Finding the strain along [111] under uniaxial stress that gives CdS2 (Pa-3) a wanted band gap

The task: find the strain along [111] under uniaxial stress at which CdS2 (Pa-3) has a band gap of 1.077 eV, to within 0.005 eV. Each run is a PBEsol calculation in VASP 6.6.1. Only the settings 0, +1, +2 and +3 % are available for runs.

The first run, at 0 %, gives 1.105 eV. The first result, taken at an end of the range, was too high. That leaves settings on one side only, so we go on with +2 %, which yields 1.039 eV. From the last two runs, a linear estimate puts the target at about +0.8 %. At +1 %, the nearest available setting, the result is 1.074 eV. That is close enough to 1.077 eV, so we stop.